Among 11 crystals of four elements, one with a minimum direct gap of 4.10 eV, within 0.10 eV, was to be found. Candidates were calculated one at a time with G0W0@r2SCAN in VASP. All structures used here had first been relaxed with HSE06.

For each candidate, the mean atomic mass, which was known beforehand, is given in the following table.

| candidate | structure | mean atomic mass (u) |
|---|---|---|
| Li3AlGa2O6 | Cm | 24 |
| Ba3ZnP2O | P4/mmm | 79 |
| TaNb3Ga4O16 | C2 | 41 |
| Cu2ZnSnS4 | I-4 | 55 |
| MgAl4As4Se | R3m | 51 |
| Sr2HfTiO6 | P4/mmm | 50 |
| Li8GeSnO8 | Amm2 | 21 |
| BaZrAl2O6 | R32 | 38 |
| Al4Sb2AsP | Cm | 57 |
| Ba2HfTiO6 | P4/mmm | 60 |
| CaAl4As4Se | R3m | 53 |

For crystals of four elements, a higher mean atomic mass has been found in earlier results to go mostly with a smaller minimum direct gap. The choice was guided by this.

The first calculation was done for BaZrAl2O6 and gave a minimum direct gap of 4.92 eV.

The result exceeded the target, and Sr2HfTiO6, whose mean atomic mass was 50 u, was chosen for its higher mean atomic mass. It gave 4.07 eV.

The target of 4.10 eV is met within the tolerance, so this crystal is the one that was sought.